At what strain along [110] under uniaxial stress does Cu2ZnSnSe4 (I-42m) reach a mean nearest-neighbour distance of 2.4390 Å, to within 0.0004 Å? Calculations with HISS in the unnamed plane-wave code can settle this. For this one, runs can be done at -2.4, -1.6, -0.8 and 0 % and nowhere in between.

I started at 0 %, which gives 2.4480 Å. The value so far is too high. Since stretching a crystal usually moves its atoms apart, the next setting to try is -1.6 %, and that gives 2.4419 Å.

A linear estimate from the last two runs says about -2.36 %. So the next run is at -2.4 %, the nearest available, giving 2.4391 Å. That is within the tolerance, so the search stops here.